The task is to identify which of 10 crystals of space group I-42d has a c-axis lattice thermal conductivity at 300 K of 3.95 W/(m K), within 0.70 W/(m K). The c-axis lattice thermal conductivity at 300 K is calculated for one candidate at a time with PET-OMAD-S in UPET.

The following table summarises the Debye temperature of the candidates, taken from earlier calculations.

| candidate | elastic Debye temperature (K) |
|---|---|
| ZnBeS2 | 476.1 |
| GeO2 | 307.1 |
| MgCdO2 | 344.3 |
| GaAgTe2 | 183.0 |
| In2BiAs | 172.9 |
| SiO2 | 479.2 |
| SiSe2 | 215.3 |
| AgGaS2 | 250.9 |
| In2AsP | 260.4 |
| InCuSe2 | 215.3 |

Among crystals of space group I-42d, a higher Debye temperature has in earlier results mostly gone with a higher c-axis lattice thermal conductivity at 300 K. The choice of candidates is guided accordingly.

For ZnBeS2, the first candidate, the calculated c-axis lattice thermal conductivity at 300 K is 20.30 W/(m K).

The result lies above the target, so In2AsP is taken next because of its lower Debye temperature of 260.4 K. It gives 31.56 W/(m K).

Contrary to the rule of thumb, the result for In2AsP is further from the target than before. This shows that the Debye temperature is not all that matters, and the search goes on. Since the result exceeds the target, the next candidate should have a lower Debye temperature. This is In2BiAs (172.9 K), which gives 3.07 W/(m K).

A linear estimate from the last two results places the target near a Debye temperature of 175.6 K. The closest remaining candidate is GaAgTe2, at 183.0 K. Its result is 2.00 W/(m K).

Against the expected tendency, GaAgTe2 gives a result further from the target. The Debye temperature evidently does not determine the outcome on its own, and the search proceeds. With the result too low, a candidate with a higher Debye temperature is selected, namely SiSe2 at 215.3 K. It yields 3.90 W/(m K).

The crystal sought has thus been found after five runs.